Ti5Pd3Si8 (Pm): finding the share of Pd replaced by Ni that gives the wanted volume per atom

The question here is which share of Pd replaced by Ni brings the volume per atom of Ti5Pd3Si8 (Pm) to 14.46 Å³, within 0.05 Å³. I ran MACE-MPA-0 in MACE to find it. The available runs cover 0, 33.3, 66.7 and 100 % and nothing in between.

The first run, at 0 %, gives 14.73 Å³. My first run used a setting at one end of the available range, and the value came out too high. That left only the settings on one side. I ran 33.3 % next, and it gave 14.48 Å³. That is close enough, so no further runs were needed.